Using VASP with rev-vdW-DF2, we search for the share of Sn replaced by Ti that brings the mean nearest-neighbour distance of SnS2 (CdI2 type) to 2.4832 Å within 0.0070 Å. No setting other than 0, 33.3, 66.7 and 100 % can be sampled.

We start at 0 % and obtain 2.5945 Å. The opening run at the edge of the range produced a value that is too high. With one side excluded, the search continues at 33.3 %, which yields 2.4972 Å. The last step went in the right direction but not far enough, so 100 % is next. It gives 2.4199 Å. The runs at 33.3 % and 100 % enclose the target. An intermediate run at 66.7 % returns 2.4604 Å. The search ends without a matching setting. Adjacent settings 33.3 % and 66.7 % bracket the target of 2.4832 Å, yet both miss the tolerance. The nearer result belongs to 33.3 % (2.4972 Å), and interpolation gives an estimate of about 46 %.